PBE calculations in Elk 10.4.9, one candidate at a time, seek a band gap of 1.160 eV (within 0.100 eV) among 16 crystals that contain magnesium. All calculations use structures relaxed earlier with PBEsol. The candidates, with their known mean atomic mass:

\begin{tabular}{lr}
\hline
candidate & mean atomic mass (u) \\
\hline
CaMg2BiAs (P3m1) & 74.5 \\
MgO (P4\_2/mnm) & 20.2 \\
MgZnCdTe3 (P3m1) & 97.5 \\
MgHgS2 (P-4m2) & 72.3 \\
LaMg2 (cubic Laves) & 62.5 \\
MgCdTeSe (P4/mmm) & 85.8 \\
MgZnO2 (R-3m) & 30.4 \\
Na2MgF4 (I4/mmm) & 20.9 \\
LaYMgOs (F-43m) & 110.6 \\
MgTiAlInN4 (P3m1) & 33.8 \\
MgSi2 (R-3m) & 26.8 \\
YMgScOs (F-43m) & 87.1 \\
Mg2ZnCdTe4 (P-4m2) & 92.1 \\
Mg3Bi2 (P-3m1) & 98.2 \\
Mg3TeC (Pm-3m) & 42.5 \\
MgSe (wurtzite) & 51.6 \\
\hline
\end{tabular}

Among crystals that contain magnesium, those with a higher mean atomic mass have mostly had a smaller band gap in earlier results, and the choice of candidates follows this. For Mg3Bi2, the first candidate, the band gap is 0.000 eV. This is too low, so a crystal with a lower mean atomic mass comes next: CaMg2BiAs, with 74.5 u. It gives 0.598 eV. The last two results, joined by a straight line, reach the target at a mean atomic mass of about 52.2 u. Of the remaining crystals, MgSe with 51.6 u is closest. It gives 2.664 eV. By a straight line through the last two results, the target lies at a mean atomic mass of about 68.3 u. MgHgS2 (72.3 u) is nearest and yields 1.176 eV. The result is within the tolerance, and this crystal is the one sought.